We want the biaxial strain in the (0001) plane at which the density of NbN (NiAs type) comes to 8.074 g/cm³, give or take 0.020 g/cm³. Calculations with PET-MAD-S 1.6 in UPET should tell us. The choice is restricted to the settings we can actually run, which are 0, +0.8, +1.6 and +2.4 %.

At 0 %, the first result is 8.283 g/cm³. So far the result is too high. We know that stretching a crystal usually lowers its density, so that points to +0.8 % as the next setting. It gives 8.169 g/cm³. From the last two runs, a linear estimate lands at about +1.47 %. The closest setting we can use is +1.6 %. Result: 8.062 g/cm³. That result is within the tolerance, which wraps up the search after three runs.